At which share of Ir replaced by Pd does the density of Co3Ir (P-6m2) reach 11.0 g/cm³, within 0.2 g/cm³? This is determined here through SevenNet-l3i5 calculations in SevenNet. Results can be obtained at 0, 25, 50, 75 and 100 %. Intermediate or additional settings are not available.

At 75 %, the initial calculation yields 10.4 g/cm³. This is too low. As a single run does not show which direction to take, a second run is made at 25 %. It gives 11.9 g/cm³.

From the last two runs, a linear estimate puts the target at approximately 55 %. The nearest setting that can be used is 50 %, which gives 11.1 g/cm³. The value is sufficiently close to the target of 11.0 g/cm³, and the search is complete after three runs.